### Finding the biaxial strain in the (0001) plane that gives In2SbP (R3m) a chosen mean nearest-neighbour distance

We seek the biaxial strain in the (0001) plane at which In2SbP (R3m) has a mean nearest-neighbour distance of 2.669 Å, to within 0.002 Å. The answer comes from PET-OMat-S calculations run in UPET. The accessible settings are limited to -2, -1, 0, +1 and +2 %.

The first setting tried is 0 %. It gives 2.658 Å.

The value so far is too low. It is known that stretching a crystal usually moves its atoms apart. The next run therefore uses +1 %, which gives 2.668 Å.

The target of 2.669 Å is thus met within the tolerance. The search ends after two runs.